The aim is to find the biaxial strain in the (0001) plane at which the mean nearest-neighbour distance of Ga5Sb3As2 (R3m) comes to 2.537 Å, within 0.001 Å, using PBEsol calculations in VASP 6.6.1. The accessible settings are limited to -0.75, 0, +0.75 and +1.5 %, and no intermediate values can be run.

Starting at -0.75 %, the result is 2.521 Å. It is known that stretching a crystal usually moves its atoms apart. With the current value too low, the search moves to 0 %, and the run returns 2.529 Å. A straight line through the last two runs reaches the target at about +0.75 %. The nearest available setting is +0.75 %, which gives 2.537 Å. This meets the target of 2.537 Å within the tolerance, and no further runs are needed after three runs.